At what strain along [11-20] under uniaxial stress does the effective hole mass of WTeSe (P6_3mc) reach 0.990 mₑ, to within 0.005 mₑ? This question is addressed here by calculations with PBE+D3(BJ) in the unnamed code. The set of settings at which calculations were possible is limited to -1, 0, +1 and +2 %.

Calculated at 0 %, the value is 0.954 mₑ. The value lies below the target. To establish the direction in which to proceed, a second run is made at +1 %, with the result 0.923 mₑ. The last two results, joined by a straight line, indicate a setting of about -1.2 %. The next run uses the closest available value, -1 %, and gives 0.988 mₑ. With this result inside the tolerance, the search is complete after three runs.